We look for the pressure that gives Ta3NbRu4 (I4/mmm) a lattice parameter a of 4.272 Å, within 0.004 Å, using PBE calculations in VASP. Keep in mind that calculations are possible at 0, 4, 8, 12 and 16 GPa only.

Starting at 0 GPa, the result is 4.332 Å. So far the result is too high, and it is known that pressure usually shortens the lattice parameters. The search therefore continues with 4 GPa and obtains 4.311 Å. Drawing a straight line through the last two results gives an estimate of about 11.4 GPa. We run at 12 GPa, the nearest available setting, and get 4.273 Å. With this, the result is within the tolerance and we stop after three runs.